This section searches 12 films that contain selenium for one whose electron affinity is 4.26 eV, within 0.03 eV. Each candidate is calculated in turn with PBEsol in Quantum ESPRESSO 7.5.

Values of the band gap for all candidates come from earlier calculations and are shown here.

```
candidate              crystal structure                    film  band gap (eV)
Cd2SnTeSe2(11-20)                  P-3m1                   4.2 Å            1.3
MgGeSe3(11-20)                       R3c                   9.9 Å            0.9
MgZn3Se2S2(11-20)                   P3m1                   9.8 Å            2.2
Cu2SiSeS2(010)                      Imm2                  22.0 Å            0.3
ZnHg4Se5(11-20)                      R3m                   4.3 Å            1.3
MnSeO3(100)                         Pnma                   9.0 Å            0.7
Y6Sc3Al3Se4O14(11-20)                  –  8 Å, Se at the surface            2.5
MgPbSe2(110)                           –  9 Å, Mg at the surface            1.1
MgCd4Se5(100)                      I-4m2                   4.3 Å            2.0
Zn4CdSe5(100)                      I-4m2                   4.0 Å            2.1
LiAsSe2(110)                        C2/m                  10.8 Å            0.5
Zn2CdSe3(11-20)                     P3m1                   6.1 Å            1.7
```

Since earlier results for films that contain selenium show that those with a larger band gap mostly have a smaller electron affinity, the band gap of each candidate offered a guide to where its electron affinity would lie.

The search starts with ZnHg4Se5(11-20), which gives an electron affinity of 4.13 eV. With the value too low, a candidate with a smaller band gap follows. MgPbSe2(110), whose band gap is 1.1 eV, gives 3.70 eV. Contrary to the rule of thumb, MgPbSe2(110) lies further from the target, which shows that the band gap alone does not decide the result. The search goes on. With the value too low, a candidate with a smaller band gap follows. Cu2SiSeS2(010), whose band gap is 0.3 eV, gives 4.27 eV. The target of 4.26 eV is met by Cu2SiSeS2(010), with 4.27 eV, after three runs.